For Se (P3_221), we look for the biaxial strain in the (0001) plane that brings the strain normal to the plane to -0.406 %, within 0.040 %. Each run uses PBE+D3 in Quantum ESPRESSO. We can only run calculations at -1, -0.5, +0.5 and +1 %, so those are the settings we have to work with.

Running first at -0.5 %, we get 0.214 %. Right now we are too high. Here the physics helps: a crystal that is stretched in a plane usually gets thinner across it. That points us to +1 %, which gives -0.404 %. Close enough: the result sits within the tolerance, so the search ends here.